The runs below search for the pressure that gives ZnCu2SnO4 (P4mm) a change in volume per atom of -5.5 %, allowing 0.3 % either way. They were done with PBE+D3(BJ) in VASP. Calculations exist at 1, 2, 3 and 4 GPa. Settings in between were not run.

The first setting tried is 1 GPa, and the result is -3.1 %. The search started at one end of the available settings. That first value is too high, so the remaining candidates all lie on one side, and 2 GPa comes next. Its result is -5.7 %. At 2 GPa, the value of -5.7 % is close enough to -5.5 %, and the search stops there after two runs. Interpolated between the runs, the point where the value is exactly -5.5 % lies at about 1.92 GPa.